## Determination of the pressure that gives TaNb2VN4 (Pmm2) a specified mean nearest-neighbour distance

The task is to determine the pressure at which the mean nearest-neighbour distance of TaNb2VN4 (Pmm2) reaches 2.1434 Å, within 0.0010 Å. This is addressed by calculations with PBEsol in VASP 6.6.1. Only the following settings can be evaluated: 0, 3, 6 and 9 GPa.

At 0 GPa, the initial run gives 2.1566 Å. With the result too high, the next setting is chosen on the side indicated by physics: pressure usually brings the atoms closer together. The run at 3 GPa returns 2.1500 Å. A straight line through the last two runs reaches the target at about 6.0 GPa. The nearest available setting is 6 GPa, which gives 2.1435 Å. This is within the tolerance of the target, and the search ends.